We search 12 films with (10-10) faces for one with an electron affinity of 2.057 eV, within 0.070 eV, computing candidates one by one with LDA in CP2K 2026.2. Prior to these calculations, each structure was relaxed using r2SCAN. For each candidate, the band gap from earlier calculations is as follows.

```
candidate,crystal structure,film,band gap (eV)
Al5GaN6(10-10),P31m,14.1 Å,3.034
CsCaBr3(10-10),P6_3/mmc,6.7 Å,4.296
Al2GaB3N6(10-10),P31m,4.3 Å,1.799
Ge3Sn(10-10),P-3m1,"10.8 Å, H-capped",0.285
ZrSiC2(10-10),P6_3mc,14.2 Å,0.248
Mg3Se2S(10-10),P-3m1,9.8 Å,0.434
ZnTe(10-10),P6_3mc,7.4 Å,1.460
MgTe(10-10),wurtzite,11.9 Å,2.294
Cs2MgCdBr6(10-10),P-3m1,13.1 Å,3.204
Cs2ScCoBr6(10-10),P-3m1,13.1 Å,0.632
SiC(10-10),P6_3mc,"8.0 Å, H-capped",2.793
InSb(10-10),wurtzite,8.0 Å,0.683
```

Earlier results for films with (10-10) faces show that those with a larger band gap mostly have a smaller electron affinity. This guides the choice of candidates.

First up is Mg3Se2S(10-10): 4.050 eV. Too high. Moving to a larger band gap, we try CsCaBr3(10-10) (4.296 eV) and get 2.101 eV. That matches the target of 2.057 eV, and the search among crystals stops here.